### Selecting a crystal by density from crystals that contain copper

We search 12 crystals that contain copper for a density of 12.9 g/cm³, within 0.2 g/cm³, running MACE-MPA-0 in MACE on a single candidate at each step.

The table below lists the known mean atomic mass for every candidate.

| candidate | structure | mean atomic mass (u) |
|---|---|---|
| AlCuO2 | P4mm | 30.6 |
| Mn3ZnAl5Cu3 | P4mm | 46.3 |
| Cu2PtRh | I-4m2 | 106.3 |
| NaHfCu3Se4 | P-43m | 78.7 |
| Zn4Cu | C2/m | 65.0 |
| Al3NiCuPt | P3m1 | 66.4 |
| Ba2TlCuO5 | P4/mmm | 69.2 |
| KVCu3S4 | P-43m | 45.4 |
| TiCu4S4 | I-42m | 47.8 |
| Al3Cu2Ir | Fmm2 | 66.7 |
| ZnCoCu4Pb2Se8 | Amm2 | 89.0 |
| Ti2Cu | I4/mmm | 53.1 |

For crystals that contain copper, earlier results indicate that the mean atomic mass and the density mostly rise together. The search therefore picks candidates by their mean atomic mass.

The search begins with Ba2TlCuO5. Its density comes out at 7.1 g/cm³. Too low, so we turn to Cu2PtRh, whose mean atomic mass of 106.3 u is higher. It gives 13.0 g/cm³. This meets the target of 12.9 g/cm³, and the search stops after two runs.